The question now is at which biaxial strain in the (001) plane the strain normal to the plane of Ti2Al5W (Pmm2) reaches -1.115 %, to within 0.200 %. I answer it with PBEsol calculations in VASP. The runs I have available cover -2, -1, +1 and +2 % and nothing in between.

Starting at -2 %, I find 1.961 %. The current result is too high. I use the fact that a crystal that is stretched in a plane usually gets thinner across it, so -1 % is the natural next step. It gives 1.000 %. The linear estimate from the last two runs is about +1.2 %. The nearest setting I can use is +1 %, and there I obtain -1.040 %. That meets the target -1.115 % within the tolerance, and I stop.

Here I summarise all of the runs above, keeping the order in which I made them.

\begin{tabular}{lr}
\hline
strain (\%) & normal strain (\%) \\
\hline
-2 & 1.961 \\
-1 & 1.000 \\
1 & -1.040 \\
\hline
\end{tabular}